The task is to find the biaxial strain in the (0001) plane at which SiC4 (R3m) has a density of 3.297 g/cm³, to within 0.010 g/cm³. Calculations with PBE, performed in VASP 6.6.1, provide the answer. Each run must use one of the following settings: -2, -1, 0, +1 and +2 %.

We begin at 0 % and obtain 3.322 g/cm³.

The value obtained so far is too high. Since stretching a crystal usually lowers its density, the next run uses +1 %, which gives 3.264 g/cm³.

Since 0 % and +1 % are neighbouring settings whose results bracket the target of 3.297 g/cm³, and neither result is within the tolerance, no available setting satisfies the condition. The nearest result is 3.322 g/cm³, obtained with 0 %. By linear interpolation the target corresponds to about +0.4 %.